Searching among crystals of three elements for a given band gap

Among 12 crystals of three elements, we seek one whose band gap is 3.04 eV, to within 0.20 eV. Each candidate is calculated in turn with PBE0, using VASP. The crystal structures used here had previously been relaxed with PBEsol. The mean atomic mass of each candidate is already known and is listed below.

<table>
<tr><th>candidate</th><th>structure</th><th>mean atomic mass (u)</th></tr>
<tr><td>Si2Ge3Sn3</td><td>Pmm2</td><td>78.77</td></tr>
<tr><td>HfSiO4</td><td>F-43m</td><td>45.10</td></tr>
<tr><td>Sc3AlN4</td><td>I4/mmm</td><td>27.23</td></tr>
<tr><td>Ti3SiO8</td><td>Cmmm</td><td>24.97</td></tr>
<tr><td>ZrTiO4</td><td>Pmc2_1</td><td>33.85</td></tr>
<tr><td>Li6MgCl8</td><td>Fm-3m</td><td>23.30</td></tr>
<tr><td>CaTiO3</td><td>cubic perovskite</td><td>27.19</td></tr>
<tr><td>AlInO3</td><td>P6_3/mmc</td><td>37.96</td></tr>
<tr><td>AlInP2</td><td>P-4m2</td><td>50.94</td></tr>
<tr><td>BaTiO3</td><td>Amm2</td><td>46.64</td></tr>
<tr><td>Y2AsN</td><td>P3m1</td><td>66.69</td></tr>
<tr><td>InCuSe2</td><td>I-42d</td><td>84.08</td></tr>
</table>

Among crystals of three elements, a higher mean atomic mass has mostly gone together with a smaller band gap in earlier results. We use this tendency to choose among the candidates.

The first candidate is HfSiO4. Its band gap comes out as 7.10 eV. This is too high, so a crystal with a higher mean atomic mass is taken next: InCuSe2, with a mean atomic mass of 84.08 u. It gives 1.42 eV. A straight line through the last two results puts the target at a mean atomic mass of about 72.96 u. Of the remaining candidates, Si2Ge3Sn3 comes nearest (78.77 u), and it gives 0.00 eV. The rule of thumb fails for Si2Ge3Sn3, whose result lies further from the target. Other factors besides the mean atomic mass must play a part. We continue the search. Since the value is too low, the next candidate should have a lower mean atomic mass. We choose AlInP2 (50.94 u), which gives 3.02 eV. The result matches the target of 3.04 eV within the tolerance, so this is the crystal we were looking for.